The question here is which of 12 films that contain oxygen has an electron affinity of 2.1 eV, within 0.1 eV, where the electron affinity is calculated with r2SCAN in VASP 6.6.1 one candidate at a time. The crystal structures used here had been relaxed beforehand with PBEsol. Below is the band gap of every candidate as obtained in earlier calculations.

```
candidate,crystal structure,film,band gap (eV)
MgBeO2(11-20),P3m1,13.5 Å,4.0
LaNbSi2O8(100),I-4m2,10.3 Å,2.8
Ti3Ta2O10(001),–,"7 Å, Ta at the surface",0.3
Gd2O3(0001),P-3m1,5.8 Å,3.8
Li2PdO2(010),Immm,7.6 Å,1.4
TeO2(001),P4_12_12,9.3 Å,2.7
GaPO4(100),I-4,7.4 Å,3.8
In2O3(001),C2/c,5.3 Å,2.0
SrZrO3(100),Pnma,8.7 Å,4.1
Ti2SeO3(001),–,"9 Å, Se at the surface",1.9
HfO2(001),I4_1/amd,13.1 Å,4.1
Ta2FeO6(100),P4_2/mnm,7.2 Å,0.4
```

The choice is guided by a pattern seen in earlier results for films that contain oxygen: a larger band gap mostly comes with a smaller electron affinity. A first calculation for TeO2(001) gives an electron affinity of 2.8 eV. Because the result is too high, we choose Gd2O3(0001) next, whose band gap of 3.8 eV is larger. Its value is 2.3 eV. That is too high, so a crystal with a larger band gap is next: SrZrO3(100), whose band gap is 4.1 eV. It gives 2.0 eV. With this result the search is complete, as this crystal is the one we set out to find.